Selecting a crystal with a target maximum zone-centre phonon frequency without LO shift from crystals of three elements

Among 12 crystals of three elements, the aim was to find one with a maximum zone-centre phonon frequency without LO shift of 112.63 cm⁻¹ within 20.00 cm⁻¹. The maximum zone-centre phonon frequency without LO shift was calculated for one candidate at a time with PBEsol in the unnamed code.

The search was guided by the known mean atomic mass of each candidate, given in the table below.

```
candidate  structure  mean atomic mass (u)
NaZn2Ge2      I4/mmm                    60
Sc3Ga2N5        Immm                    34
NaInS2         I-42d                    50
MgZn2Te3        P3m1                    90
Ti3Cu2W       P4/mmm                    76
BeHg2S3         Imm2                    84
Cu2AgBi        F-43m                   111
Al4CuRh         I422                    46
TaNbN2        P4/mmm                    75
LaScSn        I4/mmm                   101
K2Na3Br5      I4/mmm                    55
VGa3O7           R3m                    34
```

Among crystals of three elements, earlier results showed that the maximum zone-centre phonon frequency without LO shift was mostly lower where the mean atomic mass was higher, and candidates were chosen accordingly.

The initial candidate, VGa3O7, gave a maximum zone-centre phonon frequency without LO shift of 994.74 cm⁻¹. As the last result was too high, the search moved to a higher mean atomic mass and took Cu2AgBi (111 u), giving 120.34 cm⁻¹. This crystal was therefore the one sought, and the search ended.